Among 17 crystals of 5 elements, I search for a formation energy of -2.607 eV/atom within 0.100 eV/atom, using PBEsol in VASP 6.6.1 for one candidate after another. For each candidate, the mean nearest-neighbour distance is available from earlier calculations:

```
candidate,structure,mean nearest-neighbour distance (Å)
Ni8Cu2Ag2Sn3Sb,I4/mmm,2.555
HfWGeSnO8,Imm2,1.976
CsRbGa2BrCl5,Imm2,2.692
BaNa2MgP2O8,P-3m1,1.781
Zn4Cd8Te4Se3S5,P1,2.499
NiPdIr2SiGe3,Pm,2.411
NiPd6PtSi4Ge4,Cm,2.424
Zn2Pb2SbAsP2,P1,2.469
ScInSiSnO7,P1,1.828
Zr2Hf2TiAlN6,C2,2.132
AlGa2InAsP3,Imm2,2.395
Al2GaInAs3N,Amm2,2.246
Ge2SnPbBi4Te10,P1,2.951
ScAlGaInSe6,R3,2.572
Ba4Zr2HfTiO12,I4mm,2.203
KLiTaNbO6,R3,1.997
AlGa2In2As4P,Cm,2.457
```

I chose candidates with this in mind: among crystals of 5 elements, earlier results show that the formation energy is mostly higher where the mean nearest-neighbour distance is larger.

My first calculation is for AlGa2InAsP3 and gives -0.347 eV/atom. The result is too high. I move to a smaller mean nearest-neighbour distance and try BaNa2MgP2O8 (1.781 Å), which gives -2.673 eV/atom. It matches the target of -2.607 eV/atom, so the search ends with this crystal.